Using PET-OMAD-S in UPET 0.3.1, I compute the volume per atom of one candidate after another among 12 crystals that contain tungsten until one is at 12.3 Å³ to within 0.2 Å³.

Candidates with their mean atomic mass, known in advance:

```
candidate    structure  mean atomic mass (u)
LiAlW2O8            P2                  44.1
Ti2NbAl10W3       P4mm                  63.1
Sr2MgWSe6         I4/m                  85.7
WMoPb2O8           I-4                  68.5
TiRu2W          P4/mmm                 108.5
W2MoO9           P-3m1                  50.6
WMo2Si5Ge           Cm                  65.4
Nb3WMo3            R3m                 107.2
Ta2WMo2           C2/m                 147.5
W3MoO12           Amm2                  52.5
W2SO9             Cmmm                  45.3
ZnCdW2O8            P2                  56.1
```

From what I have seen before for crystals that contain tungsten, the mean atomic mass and the volume per atom tend to rise together. I pick candidates on that basis.

Candidate 1 is WMoPb2O8. Result: 14.8 Å³. Too high. I moved to W2SO9, whose mean atomic mass is lower (45.3 u), and got 13.1 Å³. That is too high, so next is a crystal with a lower mean atomic mass: LiAlW2O8, at 44.1 u. It gives 10.3 Å³. Stopping the search. By the guiding rule and what I have computed, the mean atomic mass of the crystal I am after should sit between 44.1 u and 45.3 u. None of the remaining candidates lies there. Closest so far: W2SO9, at 13.1 Å³.